Which of 9 crystals that contain antimony has an isotopically pure lattice thermal conductivity at 300 K of 9.94 W/(m K), within 0.80 W/(m K)? The isotopically pure lattice thermal conductivity at 300 K is calculated for one candidate at a time, with PET-OMAD-S in UPET 0.3.1.

Earlier calculations give the transverse speed of sound of each candidate. The table below lists them.

| candidate | structure | transverse speed of sound (km/s) |
|---|---|---|
| AlIn4Sb5 | R3m | 1.99 |
| GaB2Sb3 | P3m1 | 2.55 |
| In2SbP | P-4m2 | 2.08 |
| In5Sb3As2 | Imm2 | 1.97 |
| InBSbP | P3m1 | 2.81 |
| AlIn2SbP2 | I-4m2 | 2.17 |
| AlIn2Sb3 | P3m1 | 2.12 |
| In5Sb4As | R3m | 1.91 |
| B3SbAsP | Imm2 | 4.34 |

Earlier results for crystals that contain antimony show that those with a higher transverse speed of sound mostly have a higher isotopically pure lattice thermal conductivity at 300 K. This trend guided the choice of candidates. The first calculation, for InBSbP, gives 25.28 W/(m K). The value is too high. The search moves to a lower transverse speed of sound. GaB2Sb3, with 2.55 km/s, gives 27.38 W/(m K). Contrary to the rule of thumb, GaB2Sb3 gives a result further from the target. The transverse speed of sound does not account for everything. The search continues. Because the last value is too high, the next candidate should have a lower transverse speed of sound. AlIn2SbP2, at 2.17 km/s, is chosen and yields 10.26 W/(m K). This is the crystal that was looked for. No further crystals were checked.